Here the shear strain between [110] and [001] is varied until the minimum direct gap of GaP (zinc blende) lies within 0.01 eV of 1.71 eV. Every run uses PBEsol+D3(BJ) and the program GPAW. Only the settings 0, +1.5, +3 and +4.5 % can be computed. Intermediate values are not available.

The opening run is made at 0 %, and it returns 1.87 eV.

The opening run, at an extreme setting, gave too high a value. That leaves settings on a single side. Next is +3 %, with a result of 1.70 eV. That result is close enough to the target of 1.71 eV, and the search ends after two runs.